A target band gap among crystals that contain lead

Which of these 9 crystals that contain lead has a band gap of 0.87 eV, within 0.10 eV? We find out by calculating one candidate after another with WC in GPAW 26.7.0. Before these calculations, the structures had been relaxed with PBEsol.

The mean atomic mass is known for all candidates. Here it is:

```
candidate	structure	mean atomic mass (u)
ZnSnPbCl6	P312	67.1
MoPbO4	I4_1/a	61.2
Ge3PbSe4	Cm	92.6
PbSeO3	P2_1/m	66.8
Hg2Pb2Te3Se	Pm	159.7
SnPb	Pmma	163.0
LiInPb2O6	Pmm2	63.2
SrTi2PbO6	Pmm2	48.7
Pb2SeSO6	Pm	62.1
```

In earlier results for crystals that contain lead, mean atomic mass and band gap mostly move in opposite directions: a higher mean atomic mass, a smaller band gap. That tells us where to look.

1. The first crystal calculated is Ge3PbSe4. Result: 0.15 eV.
2. Since that is too low, we pick a crystal with a lower mean atomic mass, namely PbSeO3 at 66.8 u. It gives 2.75 eV.
3. Above target. Next is ZnSnPbCl6, with a higher mean atomic mass of 67.1 u. Result: 1.51 eV.

So this is where the search stops. Going by the results so far and the rule we used to pick candidates, the crystal we want should have a mean atomic mass between 67.1 u and 92.6 u. None of the untried candidates falls in that range. The closest we got was ZnSnPbCl6's, at 1.51 eV.